### Adjusting isotropic strain to reach a chosen shortest interatomic distance in InP (zinc blende)

The question was at which isotropic strain the shortest interatomic distance of InP (zinc blende) came to 2.449 Å, within 0.006 Å. This was answered by r2SCAN calculations in the unnamed plane-wave code. Only the settings -4.11, -2.32, 0 and +0.69 % were available for runs.

A first calculation at 0 % gave 2.558 Å. The value so far was too high. Since stretching the lattice lengthens the bonds, the next run used −2.32 %, on the side this pointed to, and gave 2.499 Å.

A linear estimate placed the target at about −4.29 %. The run was made at −4.11 % instead, as the nearest possible setting, and gave 2.453 Å. That met the target within the tolerance. The search was closed after three runs.